Using r2SCAN in VASP 6.6.1, we searched for the biaxial strain in the (001) plane at which the mean nearest-neighbour distance of SiGe2SnO8 (C2/m) equalled 1.8379 Å within 0.0007 Å. Runs could be carried out only at -1, -0.5, 0, +0.5 and +1 %, so the search was restricted to these settings.

Starting at -1 %, we found 1.8341 Å. Given a value that was too low, and given that stretching a crystal usually moves its atoms apart, the search moved to -0.5 %. The calculation returned 1.8378 Å. With the result inside the tolerance around the target of 1.8379 Å, the search finished after two runs.